# Locating a required c-axis phonon-limited resistivity at 300 K among crystals of two elements

Calculations with r2SCAN in the unnamed code are used to find which of 12 crystals of two elements has a c-axis phonon-limited resistivity at 300 K of 38.62 μΩ cm to within 1.00 μΩ cm, treating one candidate at a time. The table below lists the Drude plasma energy of each candidate, as obtained in earlier calculations.

```
candidate         Drude plasma energy (eV)
W2Mo3 (I4/mmm)                         7.8
Ti2Cu (I4/mmm)                         3.5
PtRu (WC type)                         6.8
HfB2 (P6/mmm)                          4.9
NbN (NiAs type)                        3.1
VMo2 (I4/mmm)                          7.1
Sc2O (I4_1/amd)                        2.6
AlAg (NiAs type)                       7.1
Ir3Si2 (P-3m1)                         6.5
TaN (P-62m)                            3.3
Al3Ni2 (P-3m1)                         5.4
RhIr (R-3m)                            9.9
```

Among crystals of two elements, earlier results indicate that a higher Drude plasma energy mostly goes with a lower c-axis phonon-limited resistivity at 300 K. The search uses this as a guide.

The search starts with HfB2, for which the calculation gives 5.70 μΩ cm.

To bring the result up, a candidate with a lower Drude plasma energy is needed. The next calculation is for Sc2O, with a Drude plasma energy of 2.6 eV, and gives 40.09 μΩ cm.

The straight line defined by the two most recent results reaches the target at a Drude plasma energy near 2.7 eV. Accordingly, NbN is calculated next, its Drude plasma energy of 3.1 eV being the closest among those left. The result is 15.67 μΩ cm.

No remaining candidate has a Drude plasma energy in the range indicated by the search, from 2.6 eV to 3.1 eV, and the search is therefore closed. That range follows from the results so far together with the rule applied throughout. Of the crystals computed, Sc2O came closest, with 40.09 μΩ cm.